**Finding the pressure at which MgZnO2 (Cm) reaches a wanted density**

For MgZnO2 (Cm), we ask which pressure gives a density of 4.169 g/cm³, with a tolerance of 0.010 g/cm³, and answer it with PET-OMat-S runs in UPET. Runs can be performed at 0, 2, 4 and 6 GPa, but not at any intermediate setting.

A first run at 0 GPa gives 4.105 g/cm³.

So far the value is too low. We know that pressure raises the density, so the search continues with 4 GPa and obtains 4.236 g/cm³.

A linear estimate from the last two results points to about 2.0 GPa, so we run at 2 GPa and obtain 4.172 g/cm³.

That result meets the target of 4.169 g/cm³ within the tolerance, and we stop after three runs.